Of 12 crystals of three elements, one is sought whose effective hole mass comes to 0.89 mₑ, within 0.06 mₑ. Each candidate is calculated in turn with LDA in GPAW. Structural relaxation preceded these calculations and used PBE.

The table gives the band gap of the candidates, known from earlier calculations.

| candidate | band gap (eV) |
|---|---|
| MgZn5O6 (P31m) | 1.06 |
| Ga5InP6 (Cm) | 0.91 |
| Si2P2O (Cmc2_1) | 1.46 |
| TiGeO4 (P-42_1m) | 1.32 |
| AlGa2N3 (P3m1) | 2.32 |
| ZrSeS (I2_12_12_1) | 1.65 |
| B2PN (P3m1) | 0.33 |
| Si4GeC5 (P3m1) | 1.75 |
| Zr3GeO8 (P2/m) | 1.95 |
| GeSnO3 (Amm2) | 0.88 |
| Ga2CdTe4 (I-4) | 0.87 |
| Ga8As3P5 (Pm) | 0.76 |

The search is guided by a trend seen in earlier results for crystals of three elements: where the band gap is larger, the effective hole mass is mostly larger as well.

Starting with B2PN, the result is 0.33 mₑ.

The result is too low. A crystal with a larger band gap follows, Ga2CdTe4 at 0.87 eV, and gives 0.19 mₑ.

The rule of thumb fails for Ga2CdTe4, whose result moved away from the target. The band gap does not settle the matter alone. To raise the result, a crystal with a larger band gap is taken: Si2P2O (1.46 eV). Its result is 0.88 mₑ.

This is the crystal that was looked for, and the search stops here.